## Finding the biaxial strain in the (0001) plane that sets the volume per atom of MnZnO3 (R32)

The question is at which biaxial strain in the (0001) plane the volume per atom of MnZnO3 (R32) reaches 9.53 Å³, within 0.03 Å³. Calculations with PBEsol in the unnamed code answer it. Runs are available only at -3, -1.5, 0, +1.5 and +3 %.

The first setting is -3 %. It gives 9.26 Å³. The last result was too low. The next setting was chosen on the side indicated by a known effect. That effect is that stretching a crystal usually gives it more volume. With 0 %, the value is 9.55 Å³. The target of 9.53 Å³ is reached within the tolerance. The search ends here after two runs.